### Locating the share of Be replaced by Al at which BeRh (CsCl type) reached the desired volume per atom

In this section, the share of Be replaced by Al was sought at which the volume per atom of BeRh (CsCl type) reached 12.807 Å³ to within 0.200 Å³. The runs were made with PBEsol in VASP. Only the settings 0, 33.3, 66.7 and 100 % were open to calculation.

The first run, at 66.7 %, gave 12.292 Å³. As the result lay below the target and the direction was not yet known, a second run was made at 100 %. This gave 13.128 Å³. No setting met the tolerance. The target of 12.807 Å³ fell between the results for the adjacent settings 66.7 % and 100 %, of which 100 % came closer with 13.128 Å³. Linear interpolation placed the target at about 87 %.